Candidates from crystals that contain tungsten for a required mean nearest-neighbour distance

Candidates: 14 crystals that contain tungsten. Wanted: a mean nearest-neighbour distance of 2.04 Å, allowing 0.04 Å. Each is calculated in turn with PBE in Quantum ESPRESSO. The mean atomic mass of each candidate is already known:

```
candidate  structure  mean atomic mass (u)
NbW2CN2        P-6m2                    83
W3Mo            Ama2                   162
WB          I4_1/amd                    97
CrWO6         P4/mmm                    41
TiCuRuW         P4mm                    99
Cs2TiWBr6      P-3m1                    98
TiAlW           Fmm2                    86
WSnC2           P3m1                    82
Ta7W           Im-3m                   181
TaWGe4        P4/mmm                   109
Ta2WCN2         Amm2                    98
W3Si4Ge2          Cm                    90
NaNbWO6           R3                    44
TiNi3Ru3W       Pmm2                    89
```

Past results for crystals that contain tungsten: where the mean atomic mass is higher, the mean nearest-neighbour distance is mostly larger too. Choosing candidates on that basis.

Run 1: NbW2CN2, with a mean nearest-neighbour distance of 2.20 Å. Result above target. Next candidate WSnC2, whose mean atomic mass of 82 u is lower. It gives 2.06 Å. This crystal meets the target of 2.04 Å. Search ended after two runs.